Here, 12 crystals of space group Cmmm are candidates, and the task is to find one whose density is 5.108 g/cm³, within 0.200 g/cm³. Density is calculated for each in turn with rSCAN in VASP. Each candidate's mean atomic mass is known beforehand and shown in the table below.

| candidate | mean atomic mass (u) |
|---|---|
| Cu3Ag | 74.63 |
| LiTa2AgO6 | 57.27 |
| Cu3Rh | 73.39 |
| HfSnO4 | 60.20 |
| SiGeO4 | 27.45 |
| Ti2SiGe | 49.11 |
| TiTa | 114.41 |
| FeCo | 57.39 |
| Si3GeO8 | 23.74 |
| YNiRh4 | 93.21 |
| TiSi | 37.98 |
| NiCu3 | 62.33 |

Among crystals of space group Cmmm, a higher mean atomic mass has mostly gone with a higher density in earlier results. The search uses this as a guide.

Starting with HfSnO4, the density comes out as 8.180 g/cm³. SiGeO4 follows, as its mean atomic mass of 27.45 u is lower and the last result was too high. The result is 5.326 g/cm³. Using a straight line through the last two results, the target mean atomic mass is about 24.95 u. Among the remaining candidates Si3GeO8 is closest, at 23.74 u, and yields 4.832 g/cm³. After three runs, no crystal matching the target of 5.108 g/cm³ was found. The results and the search rule place the required mean atomic mass between 23.74 u and 27.45 u. No remaining candidate lies in this interval. Closest so far: SiGeO4, with 5.326 g/cm³.